There are 13 candidates, all crystals that contain phosphorus. The goal is a maximum zone-centre phonon frequency without LO shift of 437.1 cm⁻¹, with a tolerance of 20.0 cm⁻¹. Calculations use PBE+D3 in VASP, one crystal at a time. The table lists the volume per atom for each candidate. The values come from earlier calculations.

```
candidate	volume per atom (Å³)
InP (zinc blende)	25.90
Zn2PCl (P3m1)	22.32
B2PN (Cm)	9.67
Mg3P2 (P-3m1)	18.98
Al2PN (P3m1)	14.98
BP (zinc blende)	11.57
GaAlP2 (P-4m2)	20.51
Li3P (P6_3/mmc)	13.88
In2AsP (P-4m2)	27.37
AlP (zinc blende)	20.53
Al2SbP (P-4m2)	24.75
GaP (zinc blende)	20.46
AlInAsP (R3m)	24.40
```

Among crystals that contain phosphorus, a larger volume per atom mostly goes with a lower maximum zone-centre phonon frequency without LO shift. Earlier results show this. The choice of candidate follows it.

1. BP is calculated first. It gives 812.4 cm⁻¹.
2. Too high. AlP, with a larger volume per atom of 20.53 Å³, comes next. It yields 433.9 cm⁻¹.

This crystal fits the requirement. No further candidates are needed.